Using r2SCAN+D4 in the unnamed plane-wave code, we will calculate the maximum gap near the Fermi level of 8 point defects in crystals that contain carbon one by one until we find one at 2.50 eV, allowing a deviation of 0.05 eV. Earlier calculations give the distance to the site's neighbours of each candidate, listed in the table below.

```
candidate	crystal structure	defect	mean distance to neighbours (Å)
ZnCN2	I-42d	Cd-doped, cell of 48 atoms	2.204
SiC	R3m	O-doped, cell of 70 atoms	2.000
B3PC6N2	P1	S-doped, cell of 48 atoms	1.826
CdCN2	R-3m	6.25% Ga	2.097
CuBC4N4	P-43m	Al-doped, cell of 40 atoms	1.824
LiC2O2	C2/m	P-doped, cell of 50 atoms	1.517
CaC2	C2/m	B-doped, cell of 24 atoms	1.361
Si2CO6	C2	N-doped, cell of 54 atoms	1.545
```

Earlier results for point defects in crystals that contain carbon show that those with a larger distance to the site's neighbours mostly have a larger maximum gap near the Fermi level. We can use this to guide the choice.

We begin with B-doped CaC2. Its calculated maximum gap near the Fermi level is 1.10 eV.

That falls short, so the next candidate is S-doped B3PC6N2, with a larger distance to the site's neighbours of 1.826 Å. Its result is 1.76 eV.

Because the result is too low, we choose CdCN2 with 6.25% Ga, whose distance to the site's neighbours of 2.097 Å is larger. Its result is 2.50 eV.

This crystal matches the target, which ends the search after three runs.